Question: which of the 15 crystals of space group F-43m has a Debye temperature of 293.7 K, within 10.0 K? I calculate the Debye temperature with PET-OMat-S in UPET, one candidate at a time.

The mean atomic mass of each candidate, known before the search:

| candidate | mean atomic mass (u) |
|---|---|
| AlCo4Mo | 59.8 |
| YNbFe4 | 67.5 |
| Cr4GeS8 | 41.3 |
| MgSc4ZnSe8 | 64.4 |
| CsRbSnBr6 | 90.7 |
| SiGeO4 | 27.5 |
| TiNi4Mo | 63.1 |
| Ga7InSb8 | 98.6 |
| LiTiFePt | 76.4 |
| TaReW2 | 183.7 |
| AlGa6InSb8 | 95.9 |
| ZrPd5 | 103.9 |
| Mn2CoSi | 49.2 |
| Hf5SnN8 | 80.2 |
| Fe2CoPb | 94.5 |

Among crystals of space group F-43m, a higher mean atomic mass has mostly gone with a lower Debye temperature in earlier results, so I let the mean atomic mass guide my choice.

I start with Mn2CoSi: 587.3 K. Since the value is too high, I pick Ga7InSb8, whose mean atomic mass is higher at 98.6 u. Result: 235.0 K. Linear estimate: a mean atomic mass of about 90.4 u. Among the remaining crystals CsRbSnBr6 comes closest at 90.7 u. It gives 96.6 K. Against the rule of thumb, CsRbSnBr6 takes me further from the target. The mean atomic mass alone does not decide it, and I go on. Since the value is too low, I pick AlCo4Mo, whose mean atomic mass is lower at 59.8 u. Result: 464.9 K. Drawing a straight line through the last two points, I expect the target near a mean atomic mass of 74.2 u. I take LiTiFePt (76.4 u) and get 290.6 K. It matches 293.7 K within the tolerance, so this is the crystal I wanted.